Which of 10 point defects in crystals that contain aluminium has a substitution energy of 1.1 eV, within 0.1 eV, is examined here with PET-OMat-S in UPET, the substitution energy being calculated for one candidate at a time.

The following table lists the candidates together with their change in volume per atom, taken from earlier calculations.

| candidate | crystal structure | defect | change in volume (%) |
|---|---|---|---|
| Al2GaInO6 | P-3m1 | Ti-doped, cell of 40 atoms | 1.31 |
| Al4Co2NiIr | P4/mmm | Fe-doped, cell of 32 atoms | -0.21 |
| Al3Sb2P | Imm2 | Hg-doped, cell of 30 atoms | 1.35 |
| AlAg6Sn | Pmm2 | Cu-doped, cell of 32 atoms | -0.97 |
| Ta2AlC | P6_3/mmc | Ge-doped, cell of 32 atoms | -0.22 |
| Al4GaN5 | R3m | Sn-doped, cell of 40 atoms | 1.30 |
| AlInP2 | R3m | Sn-doped, cell of 28 atoms | -0.17 |
| AlPt3 | I4/mcm | Ga-doped, cell of 32 atoms | 0.19 |
| GaAl3As4 | R3m | Pb-doped, cell of 32 atoms | 2.36 |
| Al2GaN3 | P3m1 | Cd-doped, cell of 24 atoms | 3.35 |

In earlier results for point defects in crystals that contain aluminium, crystals with a larger change in volume per atom were mostly found to have a higher substitution energy, and this was taken into account in choosing the next candidate.

1. Calculation of Ti-doped Al2GaInO6 as the first candidate yields 0.5 eV.
2. To raise the result, a crystal with a larger change in volume per atom is selected: Pb-doped GaAl3As4 (2.36 %). Its calculation yields 1.8 eV.
3. A linear estimate from the two most recent results suggests a change in volume per atom of roughly 1.79 %. The closest candidate left is Hg-doped Al3Sb2P, at 1.35 %, which yields 1.1 eV.

This crystal meets the target within the tolerance and is thus the one being looked for.